Finding the biaxial strain in the (001) plane that sets the volume per atom of LaTi2AgO6 (P4/mmm)

Which biaxial strain in the (001) plane gives LaTi2AgO6 (P4/mmm) a volume per atom of 12.006 Å³, within 0.030 Å³? Runs with PBEsol+U in SIESTA 5.4.2 are used to find it. Runs are available only at 0, +1.2, +2.4 and +3.6 %.

Run one is at 0 % and gives 11.811 Å³. The last result was too low. The next setting was chosen on the side indicated by a known effect. That effect is that stretching a crystal usually gives it more volume. With +2.4 %, the value is 12.169 Å³. A straight line through the last two runs reaches the target at about +1.3 %. The nearest available setting is +1.2 %. It gives 11.987 Å³. The search finished after three runs. The last result is within the tolerance.